Among 11 crystals that contain niobium, we search for one with a volume per atom of 10.7 Å³ within 0.3 Å³, calculating each candidate separately with r2SCAN in the unnamed code.

The mean atomic mass is already known for each candidate and is listed in the table below.

\begin{tabular}{lrr}
\hline
candidate & structure & mean atomic mass (u) \\
\hline
Ta3Nb4VC6N2 & Cm & 67 \\
Nb2W3 & Fmmm & 147 \\
Rb2KTa2NbO9 & P3m1 & 54 \\
BaNb2Al2Pb3O12 & I4mm & 60 \\
NbVCN & R3m & 42 \\
HfNbSiC & P4/mmm & 78 \\
BaNbS3 & P6\_3/mmc & 65 \\
NbV3C4 & Pm-3m & 37 \\
Ba2NbRuO6 & Fm-3m & 56 \\
NbV2BC2 & P3m1 & 38 \\
NbN & rock salt & 53 \\
\hline
\end{tabular}

Among crystals that contain niobium, a higher mean atomic mass has mostly come with a larger volume per atom in earlier results. The search used this to decide which candidate to try. We start with BaNb2Al2Pb3O12, which gives a volume per atom of 12.4 Å³. This is too high, so a crystal with a lower mean atomic mass is next: NbVCN, whose mean atomic mass is 42 u. It gives 10.0 Å³. A straight line through the last two results puts the target at a mean atomic mass of about 47 u. Of the remaining candidates, NbN comes nearest (53 u), and it gives 10.7 Å³. The search stopped here, since this crystal gives the required value within the tolerance.